Search for the share of Al replaced by In at which AlN (rock salt) reaches a set band gap

I want to find the share of Al replaced by In at which AlN (rock salt) has a band gap of 1.84 eV, within 0.20 eV. For this, I run PBEsol calculations in FLEUR MaX-R8.1. Before these calculations, I had relaxed the crystal structures with PBE. The protocol allows runs at 0, 25, 50, 75 and 100 % and at no other settings.

I begin with a run at 50 % and obtain 1.09 eV. The value is below the target, and one run does not show the direction. A second run at 75 % gives 0.33 eV.

Drawing a straight line through the last two runs puts the target at roughly 25 %. I take 25 %, the nearest available, and get 1.85 eV. The result lies within the tolerance. I end the search after three runs.